**Volume per atom screening across crystals that contain lithium**

Calculations with PBE in VASP, done one candidate at a time, were used to find which of 10 crystals that contain lithium has a volume per atom of 11.8 Å³, within 0.3 Å³.

Mean atomic mass is available for all candidates beforehand:

```
candidate  structure  mean atomic mass (u)
Li2H              P1                  4.96
Li3H2           P321                  4.57
LiBe4          Im-3m                  8.60
LiCu          P4/mmm                 35.24
Li2Zn3S       P6/mmm                 40.35
Li2ZnO2          P-1                 22.25
Li2NbO6        P-3m1                 22.53
LiP4Te3        Pm-3m                 64.20
LiSiP          P-6m2                 22.00
LiAg2Si2      I4/mmm                 55.77
```

Among crystals that contain lithium, a higher mean atomic mass has mostly gone with a larger volume per atom in earlier results, so the search uses that. Starting with LiCu, the volume per atom comes out as 12.9 Å³. Too high. Moving to a lower mean atomic mass, I ran Li2NbO6 (mean atomic mass 22.53 u) and got 13.5 Å³. The result for Li2NbO6 moved away from the target, against the rule of thumb, so mean atomic mass is not the only factor. Since the value is too high, a lower mean atomic mass is needed. LiBe4, with 8.60 u, gives 11.8 Å³. That is close enough to 11.8 Å³ to be within the tolerance, so this crystal is the one sought.